## Tuning the film height of B2SbN (single layer) through the biaxial strain in its plane

To find the biaxial strain in its plane at which B2SbN (single layer) attains a film height of 2.746 Å, within 0.007 Å, we performed a series of PET-MAD-S 1.6 calculations with UPET. Since runs are possible only at 0, +0.75, +1.5 and +2.25 %, the answer is restricted to these values.

The search started from +0.75 %, which gives a value of 2.797 Å. This value is too high, and since a single run does not show in which direction to proceed, a second calculation was performed at 0 %, giving 2.847 Å. The straight line defined by the last two results crosses the target at approximately +1.52 %, so the next run was made at +1.5 %, the nearest available setting. It yields 2.749 Å. The result is thus within the tolerance, and the search concluded after three runs in total.